Search over biaxial strain in the (001) plane for a prescribed density of B4PN3 (Cm)

To identify the biaxial strain in the (001) plane giving a density of 3.40 g/cm³ (tolerance 0.01 g/cm³) for B4PN3 (Cm), we performed PBEsol calculations in VASP at several settings. Runs are available at -1.5, -0.75, 0, +0.75 and +1.5 % and at no other settings.

The initial setting of 0 % results in 3.32 g/cm³. The value obtained so far is too low. Since stretching a crystal usually lowers its density, the next run was made at -0.75 %, which gives 3.36 g/cm³. A straight line through the last two runs reaches the target at about -1.50 %. The nearest available setting is -1.5 %, which gives 3.39 g/cm³. With the target of 3.40 g/cm³ now matched within the tolerance, the search ends after three runs.